The aim is a crystal with a defect formation energy of 0.407 eV, within 0.080 eV, chosen from 10 copper vacancies in crystals that contain copper. Candidates are calculated one by one with PBE in the unnamed code.

Earlier calculations give me the outward shift of the neighbours for each candidate, as follows.

```
candidate	crystal structure	defect	mean outward shift of neighbours (Å)
Na6CuAuO4	Cmmm	Cu vacancy, cell of 47 atoms	0.2
Cu6SeS5	P3m1	Cu vacancy (site 1 of 6), cell of 35 atoms	-0.1
Al2CuAg	P2/m	Cu vacancy, cell of 31 atoms	0.0
Al2Cu	antifluorite	Cu vacancy, cell of 47 atoms	0.0
AlCu3	Fm-3m	Cu vacancy (next to 4 Al and 4 Cu), cell of 31 atoms	-0.1
LuCu5	F-43m	Cu vacancy (6-fold site), cell of 23 atoms	0.0
FeCu2GeS4	I-42m	Cu vacancy, cell of 31 atoms	0.0
CuAuSnBi	P3m1	Cu vacancy, cell of 35 atoms	-0.1
AlGaCu2S4	I-4	Cu vacancy (site 2 of 2), cell of 31 atoms	-0.1
Ba2YCu3O8	P4/mmm	Cu vacancy (6-fold site), cell of 27 atoms	0.2
```

I rely on a pattern seen earlier for copper vacancies in crystals that contain copper: those with a larger outward shift of the neighbours mostly show a higher defect formation energy.

I start with the Cu vacancy in LuCu5, whose defect formation energy comes out at 0.997 eV.

The result is too high. The next candidate should have a smaller outward shift of the neighbours, so I take the Cu vacancy in Cu6SeS5, with -0.1 Å, and obtain 0.419 eV.

That is within the tolerance, so this is the crystal I was looking for.